The task: find the biaxial strain in the (111) plane at which CsHgF3 (cubic perovskite) has a mean nearest-neighbour distance of 2.5161 Å, give or take 0.0020 Å. Calculations with PET-OMat-S, run in UPET 0.3.1, will answer it. In this tutorial, the only settings we can run are -3.6, -2.4, -1.2 and 0 %.

The first calculation, at -3.6 %, gives 2.4916 Å. So far the value is too low. Since stretching a crystal usually moves its atoms apart, the next setting should lie on the side this points to, so we try -2.4 %. It gives 2.5036 Å. From the last two runs, a linear estimate puts the target at roughly -1.2 %. We take -1.2 %, the nearest available setting, and obtain 2.5164 Å. This result is close enough to the target of 2.5161 Å, and the search stops here after three runs.